The aim is to find the biaxial strain in the (110) plane at which the strain normal to the plane of MoSiGe (I4mm) equals 0.9 % to within 0.1 %. I use PBEsol calculations carried out with VASP 6.6.1. Calculations were feasible at -2.4, -1.2, +1.2 and +2.4 % and at no other setting.

A first calculation at +1.2 % results in −0.4 %.

At this point my result was too low. It is known that a crystal that is stretched in a plane usually gets thinner across it, so the next setting I chose was −2.4 %, and it yielded 0.9 %. This is close enough to 0.9 % to meet the tolerance, and I stopped there.